The task is to find the thickness of a film with (111) faces at which Co (fcc) has a density of states near the Fermi level of 1.100 states/eV per atom. A deviation of 0.010 states/eV per atom is allowed. Each run is a calculation with PBEsol, done in Quantum ESPRESSO 7.5. A calculation is possible at 6, 10, 14 and 18 Å, but at no other setting.

At 14 Å, the first calculation gives 1.059 states/eV per atom. Too low. With one point we cannot tell which way to move. So we try 18 Å. The result is 1.047 states/eV per atom. This is further from the target than before. So we go the other way, to 10 Å. There we get 1.096 states/eV per atom. This meets the target of 1.100 states/eV per atom within the tolerance. The search took three runs.